# Finding a suitable maximum zone-centre phonon frequency without LO shift among crystals of space group P-4m2

This example shows how to search 10 crystals of space group P-4m2 for a maximum zone-centre phonon frequency without LO shift of 248.48 cm⁻¹, to within 10.00 cm⁻¹, by calculating the maximum zone-centre phonon frequency without LO shift of one candidate at a time with vdW-DF-cx in SIESTA.

Here is the volume per atom of each candidate, as found in earlier calculations.

```
candidate,volume per atom (Å³)
ZrPCl,21.2
GeSnPb2,35.9
Si7Ge,21.0
Al2SbAs,26.5
Cu2AsF,15.0
In2SbAs,32.1
Al3CuP2Te2,24.2
HfSnC2,16.2
GaTlSb2,33.6
Cd2SeS,27.2
```

Among crystals of space group P-4m2, a larger volume per atom has mostly gone with a lower maximum zone-centre phonon frequency without LO shift in earlier results, and this helps us decide what to try next. We start with Al2SbAs, whose maximum zone-centre phonon frequency without LO shift comes out as 357.77 cm⁻¹. The result is above the target, so the next candidate should have a larger volume per atom. We choose In2SbAs, with 32.1 Å³, and get 200.25 cm⁻¹. Since the value is too low, we look for a smaller volume per atom. Cd2SeS has 27.2 Å³, and its result is 255.17 cm⁻¹. That is close enough to the target of 248.48 cm⁻¹, so the search ends with this crystal.